# Target minimum direct gap for SiO2 (P4_12_12): search over thickness of a film with (001) faces

This search targets a minimum direct gap of 4.1 eV, within 0.1 eV, for SiO2 (P4_12_12), varying the thickness of a film with (001) faces. All runs use r2SCAN in the unnamed code. Runs can be performed at 5.3, 10.6, 15.8 and 21.1 Å, and at no other setting.

The first run, at 10.6 Å, gives 4.4 eV. This is above the target, and a single run does not show which way to go, so a second run is made at 21.1 Å. It gives 4.6 eV. The step went the wrong way, so the search turns to 5.3 Å, on the opposite side. The result is 4.1 eV. This meets the target within the tolerance. In total, three runs were needed.